For 10 crystals of three elements, the task is to find one whose band gap equals 0.91 eV within 0.10 eV, by calculating the band gap of single candidates in GPAW 26.7.0 with PBE. These calculations start from structures relaxed with a different method, PBEsol. The mean atomic mass is known for all candidates, as shown in the table.

| candidate | mean atomic mass (u) |
|---|---|
| Mg3Te2Se (Immm) | 67.85 |
| Ga3AlN4 (Cc) | 36.52 |
| ZrHf4O10 (C2/m) | 64.34 |
| TiTaN2 (P3m1) | 64.21 |
| FeCo8S8 (Fm-3m) | 46.11 |
| Fe2Co3Pt3 (P-4m2) | 109.22 |
| Ga3FeO6 (R3) | 36.10 |
| Ga3InN4 (P-4m2) | 47.50 |
| Li8GeO6 (P6_3cm) | 14.94 |
| Co6Cu5Ru3 (P3m1) | 69.61 |

The choice of candidates is guided by earlier results for crystals of three elements, in which a higher mean atomic mass mostly goes with a smaller band gap.

1. A first calculation for Mg3Te2Se gave a band gap of 0.49 eV.
2. To bring the value up, the next pick had a lower mean atomic mass. It was TiTaN2, whose mean atomic mass was 64.21 u, and the result was 0.00 eV.
3. This step, with TiTaN2, went the wrong way despite the rule of thumb, and the mean atomic mass alone clearly does not settle the matter. The search is continued. Being below the target, the result points to a lower mean atomic mass. For Ga3InN4 (mean atomic mass 47.50 u), the calculation gave 0.97 eV.

The value falls within the tolerance, so the search was stopped at this crystal.